We look for the crystal among 14 crystals that contain copper whose density is 11.262 g/cm³, within 0.200 g/cm³, and calculate the density of one candidate at a time with MS2 in VASP.

The known mean atomic mass of the candidates is collected in the following table.

<table>
<tr><th>candidate</th><th>mean atomic mass (u)</th></tr>
<tr><td>Nb6CoCu (Pm-3)</td><td>85.0</td></tr>
<tr><td>CoCuSn2 (P-3m1)</td><td>90.0</td></tr>
<tr><td>CuBiBr4 (R-3m)</td><td>98.7</td></tr>
<tr><td>AlNiCuAg (F-43m)</td><td>64.3</td></tr>
<tr><td>Co5CuSn6 (P-3m1)</td><td>89.2</td></tr>
<tr><td>TiCu (P4/nmm)</td><td>55.7</td></tr>
<tr><td>Al2CoCu (I4/mmm)</td><td>44.1</td></tr>
<tr><td>AlCuAgPt (F-43m)</td><td>98.4</td></tr>
<tr><td>CuBiF4 (R-3m)</td><td>58.1</td></tr>
<tr><td>Al5NiCuPt2 (P3m1)</td><td>71.9</td></tr>
<tr><td>InCu6Sn (Fm-3m)</td><td>76.9</td></tr>
<tr><td>ZrAlCu2 (Heusler)</td><td>61.3</td></tr>
<tr><td>Cu2O (Pn-3m)</td><td>47.7</td></tr>
<tr><td>AlCuIr (half-Heusler)</td><td>94.2</td></tr>
</table>

Earlier results for crystals that contain copper show that those with a higher mean atomic mass mostly have a higher density, and this guides the choice of the next candidate.

A calculation for InCu6Sn, the first candidate, yields 9.463 g/cm³. To raise the result, the next candidate is AlCuAgPt, whose mean atomic mass of 98.4 u is higher. It gives 11.361 g/cm³. This crystal fits the target of 11.262 g/cm³, and the search concludes after two runs in total.